The study seeks the thickness of a film with (0001) faces at which GeO2 (P3_221) has a minimum direct gap of 2.980 eV, within 0.010 eV. We run LDA in VASP 6.6.1 to find it. Runs are available at 5.6, 7.5, 9.4 and 11.3 Å and at no other setting.

We start at 7.5 Å and obtain 2.920 eV.

Too low so far. Lacking a direction from a single run, we calculate at 9.4 Å and obtain 2.979 eV.

The value is close enough to the target, so the search concludes after two runs.